Adjusting the strain along [010] under uniaxial stress to set the uniaxial stress of NiPd2RuSi4 (Pm)

The search concerned NiPd2RuSi4 (Pm): at which strain along [010] under uniaxial stress would its uniaxial stress be −0.68 GPa, within 0.10 GPa? It was carried out with r2SCAN in VASP. No settings other than -1, -0.5, +0.5 and +1 % could be used for the runs.

The search began at −1 %, where the value came out at −1.30 GPa. The current result was too low. As more stretching needs more tensile stress, the setting was moved to −0.5 %, where the value came out at −0.64 GPa. It fell within the tolerance, so the search stopped at this point. Interpolated between the runs, the setting for exactly −0.68 GPa came out at about −0.530 %.